### Searching crystals that contain gallium for a target band gap

This protocol describes a search through 11 crystals that contain gallium for a band gap of 3.75 eV, within 0.10 eV. The candidates are calculated one by one with SIESTA at the PBE level. The table below lists the formation energy of each candidate, known from earlier calculations.

| candidate | formation energy (eV/atom) |
|---|---|
| Y2Sc2GaN5 (C2/m) | -1.6085 |
| Al3GaO6 (Cm) | -2.7294 |
| AlGa5N6 (Cm) | -0.7468 |
| Nb3Ga (Pm-3n) | -0.1747 |
| Ga2Fe3Mo3C2 (P-4m2) | 0.0400 |
| Sc4Al2GaInO12 (R3) | -2.9150 |
| GaInP2 (R-3m) | -0.0005 |
| AlGaIn2Sb2As2 (Pm) | -0.2034 |
| GaInN2 (P3m1) | -0.2301 |
| AlGa6Sb7 (R3m) | -0.1703 |
| CrGaO3 (R3c) | -1.8833 |

Earlier results for crystals that contain gallium show that those with a higher formation energy mostly have a smaller band gap. This guides the choice of the next candidate. We begin with AlGa5N6. Result: 2.06 eV. That is too low, so a crystal with a lower formation energy is next: CrGaO3, with a formation energy of -1.8833 eV/atom. It gives 1.51 eV. The result for CrGaO3 moved away from the target, against the rule of thumb. So the formation energy is not all that counts. We continue the search. Since we are below the target, we move to a lower formation energy. Sc4Al2GaInO12, at -2.9150 eV/atom, gives 3.69 eV. The search is complete: this is the crystal we were after, found after three runs.